Matching a desired surface energy within films with (10-10) faces that contain copper

A crystal with a surface energy of 0.91 J/m², within 0.05 J/m², is sought among 10 films with (10-10) faces that contain copper. One candidate at a time is calculated with EAM in LAMMPS. Earlier calculations provide the mean nearest-neighbour distance for every candidate. The following table collects these values.

| candidate | crystal structure | film | mean nearest-neighbour distance (Å) |
|---|---|---|---|
| NiCu2Ag(10-10) | P-3m1 | 6.9 Å | 2.5328 |
| Cu2Ag(10-10) | P-3m1 | 11.7 Å | 2.5407 |
| Al2Cu(10-10) | CdI2 type | 7.4 Å | 2.5289 |
| AlCu(10-10) | R-3m | 6.3 Å | 2.5171 |
| TaCu(10-10) | R-3m | 4.8 Å | 2.5595 |
| Cu(10-10) | hcp | 10.9 Å | 2.5292 |
| Cu5W(10-10) | P6_322 | 7.8 Å | 2.4906 |
| Ni2Cu7(10-10) | P-31m | 15.0 Å | 2.5150 |
| Al3Cu(10-10) | P-3m1 | 9.6 Å | 2.5626 |
| CuPt(10-10) | R-3m | 3.9 Å | 2.5285 |

For films with (10-10) faces that contain copper, earlier results link the mean nearest-neighbour distance to the surface energy. Those with a larger mean nearest-neighbour distance mostly have a lower surface energy. The search makes use of this trend.

Candidate 1 is TaCu(10-10). Its surface energy is 2.01 J/m². The result is above the target. A larger mean nearest-neighbour distance is chosen next: Al3Cu(10-10), with 2.5626 Å, which gives 0.93 J/m². This value is within the tolerance. The search ends with this crystal, after two runs.